At what pressure does CoCuAu2 (C2/m) have a density of 14.84 g/cm³, within 0.09 g/cm³? CHGNet 0.3.0 runs in the chgnet package are used to find out. At 0, 3, 6 and 12 GPa a run is possible, and at no other setting.

Run one: 3 GPa, giving 14.45 g/cm³. Current value: too low. It is known that pressure raises the density. Accordingly, 6 GPa comes next and gives 14.67 g/cm³. The change helped but did not suffice. At 12 GPa, further along, the value is 15.10 g/cm³. With 6 GPa and 12 GPa adjacent and the target of 14.84 g/cm³ between their results, the search can go no further. Each misses the tolerance. The closer one is 6 GPa, giving 14.67 g/cm³. A line through both results meets the target at about 8.4 GPa.